### Step by step: screening films that contain antimony for their ionisation energy

Here we search 12 films that contain antimony for one with an ionisation energy of 5.02 eV, with a tolerance of 0.10 eV. Each step is a PBEsol calculation in Quantum ESPRESSO 7.5 for a single candidate.

From earlier calculations, we already know the mean nearest-neighbour distance of each candidate. They are listed here.

| candidate | crystal structure | film | mean nearest-neighbour distance (Å) |
|---|---|---|---|
| In2SbP(110) | – | 8 Å, Sb at the surface | 2.570 |
| IrSbTe(100) | Pca2_1 | 6.4 Å | 2.584 |
| Al2InSbAs2(100) | Imm2 | 6.3 Å | 2.515 |
| Al4SbAs3(10-10) | – | 14 Å, Sb at the surface | 2.469 |
| InSb(110) | zinc blende | 13.8 Å | 2.811 |
| In3SbP2(010) | Imm2 | 12.9 Å | 2.582 |
| BaTaSbO6(11-20) | P312 | 8.1 Å | 2.006 |
| Ba2LaSbO6(010) | C2/m | 9.1 Å | 2.157 |
| Ca2SbCl(11-20) | P3m1 | 6.9 Å | 2.794 |
| GaInSb2(11-20) | P3m1 | 8.9 Å | 2.680 |
| SrSb2O6(10-11) | P-31m | 10.5 Å | 2.034 |
| GaInSbAs(11-20) | P3m1 | 8.6 Å | 2.533 |

Among films that contain antimony, earlier results show that the ionisation energy is mostly lower when the mean nearest-neighbour distance is larger. This guides our choice of candidate. We start with InSb(110). The calculation gives 4.53 eV. Too low. The next candidate should have a smaller mean nearest-neighbour distance, so we take GaInSb2(11-20), at 2.680 Å, and get 4.79 eV. From a linear estimate through the last two points, the target lay near a mean nearest-neighbour distance of 2.564 Å. The nearest candidate left was In2SbP(110), with 2.570 Å. Its result was 4.25 eV. With In2SbP(110), the search moved away from the target despite the rule of thumb. The mean nearest-neighbour distance does not decide everything, and we continue. Since the value falls short, we look for a smaller mean nearest-neighbour distance. Al2InSbAs2(100) has 2.515 Å, and its result is 4.99 eV. After four runs, we have our answer: Al2InSbAs2(100), with 4.99 eV, meets the target of 5.02 eV.